**A target effective hole mass among crystals of four elements**

The task is to find a crystal with an effective hole mass of 1.315 mₑ, within 0.040 mₑ, among 12 crystals of four elements. Each candidate is calculated separately with AK13 in VASP 6.6.1. The structures used here come from an earlier relaxation with r2SCAN.

The minimum direct gap of each candidate has been calculated before. The table that follows reports these results.

```
candidate             minimum direct gap (eV)
MgSiAsP (I2_12_12_1)                    2.551
Ca3HfSnO7 (I4mm)                        4.611
MgSnAsP (I2_12_12_1)                    1.987
MgPbAsP (I2_12_12_1)                    0.909
AlGa3InP5 (R3m)                         2.043
In4Cu4Se7S (Imm2)                       0.518
AlGa2As2P (Imm2)                        2.310
AlIn2Sb2P (P3m1)                        0.302
Al2AgAuO4 (P-6m2)                       2.564
ScAl2GaN4 (P2/m)                        2.455
Al7Sb2As2P3 (R3m)                       1.555
Al4Cu4Se7S (Imm2)                       1.889
```

For crystals of four elements, previous results link the two properties. A larger minimum direct gap usually comes with a larger effective hole mass. This guides the choice.

We begin with AlGa2As2P, which gives 0.284 mₑ.

The result falls short of the target. We therefore turn to Ca3HfSnO7, whose minimum direct gap of 4.611 eV is larger. Its value is 1.570 mₑ.

The result exceeds the target. We therefore turn to Al2AgAuO4, whose minimum direct gap of 2.564 eV is smaller. Its value is 0.562 mₑ.

The rule that guided the search, together with the results obtained, points to a minimum direct gap between 2.564 eV and 4.611 eV. No candidate that remains untried has a minimum direct gap in this range. The search therefore ends here without a result. Of the crystals computed, Ca3HfSnO7 came closest, with 1.570 mₑ.